## Onset of strong absorption of SiSbTe3 (R-3) as a function of share of Te replaced by S

At which share of Te replaced by S does the onset of strong absorption of SiSbTe3 (R-3) reach 2.234 eV, within 0.040 eV? We answer this with calculations using HSE06+D3(BJ) in VASP 6.6.1. Before these calculations, the structures had been relaxed with rev-vdW-DF2, which is a different method. Only the following settings can be used in a run: 0, 33.3, 50, 83.3 and 100 %.

We start at 0 %. The result is 1.596 eV. The result of the first run, made at the edge of the range of settings, was below the target. This leaves settings on one side only. Of these, 50 % is run next, with the result 1.967 eV. A linear estimate from the last two runs puts the target near 86 %. We use the closest available setting, 83.3 %. It gives 2.211 eV. This lies within the tolerance around the target, and the search is complete after three runs.